The following question is considered: which of 9 crystals of space group R3m has a bulk modulus of 148.9 GPa, within 2.0 GPa? The bulk modulus is obtained with r2SCAN+rVV10 in VASP, one candidate after another. From earlier calculations, the mean nearest-neighbour distance is known for each of the candidates. The table below gives these values.

| candidate | mean nearest-neighbour distance (Å) |
|---|---|
| MoTeS | 2.52 |
| MoTeSe | 2.60 |
| BP | 1.85 |
| InBSbP | 2.19 |
| BN | 1.44 |
| WS2 | 2.40 |
| MoAsBr | 2.57 |
| HfSeS | 2.60 |
| ReSeS | 2.43 |

The selection makes use of the observation, from earlier results for crystals of space group R3m, that a larger mean nearest-neighbour distance is mostly accompanied by a lower bulk modulus.

For the first candidate, MoTeS, the calculation gives 51.1 GPa.

A crystal with a smaller mean nearest-neighbour distance is needed because the last value is too low. The choice falls on BN (mean nearest-neighbour distance 1.44 Å), which gives 148.1 GPa.

With this, the crystal that was sought has been found.